**Setting the share of N replaced by As to reach a chosen shear modulus in AlGa2N3 (Pm)**

This section looks at the shear modulus of AlGa2N3 (Pm). We look for the share of N replaced by As where it equals 40.89 GPa, within 0.40 GPa. All runs use PET-OMat-S in UPET 0.3.1. The runs are limited to 33.3, 66.7, 83.3 and 100 %.

The first run is at 33.3 %. It gives 47.30 GPa. The search started at one end of the range, and the result was too high. That leaves only the settings on one side. I chose 83.3 % for the next run. The result was 40.85 GPa. This is within the tolerance, and the search is finished. An interpolation between the runs puts the exact value of 40.89 GPa at about 83.0 %.